## Density of La2YAl3O9 (Cmmm) as a function of biaxial strain in the (001) plane

The question is which biaxial strain in the (001) plane brings the density of La2YAl3O9 (Cmmm) to 5.843 g/cm³, with a tolerance of 0.020 g/cm³. It is answered with PBE calculations in VASP. No runs can be made at settings other than 0, +1.2, +2.4 and +3.6 %.

Starting at +2.4 %, the result is 5.885 g/cm³. The value so far is too high. Since stretching a crystal usually lowers its density, the next setting is +3.6 %, which gives 5.793 g/cm³. The results for +2.4 % and +3.6 % enclose 5.843 g/cm³, yet both fall outside the tolerance, and these two settings are neighbours. The best available result is therefore 5.885 g/cm³, from +2.4 %. On a straight line between the two, the target is reached at about +2.9 %.